The aim was to find which of 10 crystals of three elements has a maximum atomic spin moment of 3.75 μB to within 0.20 μB. Candidates were calculated one after another with VASP at the PBE+U level. Below, the volume per atom known from earlier calculations is tabulated for each of the candidates.

| candidate | structure | volume per atom (Å³) |
|---|---|---|
| Co2Te2O9 | Fdd2 | 11.76 |
| CdCoO2 | Pbam | 13.19 |
| Ta2CrO7 | Cm | 13.52 |
| MgV2F8 | I4/mmm | 11.09 |
| Ni3WO6 | R3 | 10.70 |
| Cr2As2O7 | C2/m | 13.68 |
| LuNi2O4 | C2/m | 11.99 |
| InCo7O12 | Im-3 | 9.15 |
| NaGd3F10 | Fm-3m | 14.81 |
| Gd6Mg23C | Fm-3m | 24.30 |

Candidates were selected with the help of earlier results for crystals of three elements, which show that a larger volume per atom mostly coincides with a larger maximum atomic spin moment. The calculation for Co2Te2O9, chosen as the first candidate, yielded 0.89 μB. Since the value fell short of the target, NaGd3F10, with a larger volume per atom of 14.81 Å³, was calculated next, yielding 6.83 μB. According to a linear estimate, the target corresponded to a volume per atom of about 13.23 Å³. The next candidate was CdCoO2 (13.19 Å³), which gave 2.61 μB. A straight line through the last two results put the target at a volume per atom of about 13.63 Å³. Of the candidates left, Cr2As2O7 came nearest, at 13.68 Å³, and gave 3.75 μB. A value of 3.75 μB was found for Cr2As2O7, which meets the target. The search thus required four runs.